At which strain along [010] under uniaxial stress does the mean nearest-neighbour distance of Al2Ga2SbAs3 (Amm2) come to 2.520 Å, to within 0.001 Å? This question is addressed through PET-OMat-S calculations carried out in UPET. The runs are restricted to -0.75, 0, +0.75 and +1.5 %, and no other settings are available.

The initial run was made at 0 % and produced 2.512 Å.

Because stretching a crystal usually moves its atoms apart, a value that is too low indicates which side of the range to pursue. The run at +1.5 % was chosen on that basis and yields 2.520 Å.

This value agrees with the target of 2.520 Å within the tolerance, and the search ends here.